Target: a mean nearest-neighbour distance of 1.9805 Å for Ba3TiAl2O8 (Cm), within 0.0004 Å. The biaxial strain in the (001) plane is varied, and each run is calculated with PBEsol in GPAW. Results can be obtained for -1, -0.5, 0, +0.5 and +1 %, but not for intermediate or other settings.

We start at 0 % and obtain 1.9778 Å. The value so far is too low. Since stretching a crystal usually moves its atoms apart, the next setting is +1 %, which gives 1.9817 Å. The last two runs, joined by a straight line, point to about +0.69 %. The nearest setting, +0.5 %, gives 1.9797 Å. None of the available settings meets the target. The results for +0.5 % and +1 %, which are neighbours, enclose 1.9805 Å but both lie outside the tolerance. Of the two, +0.5 % is closer, with 1.9797 Å. Linear interpolation gives an estimate of about +0.70 %.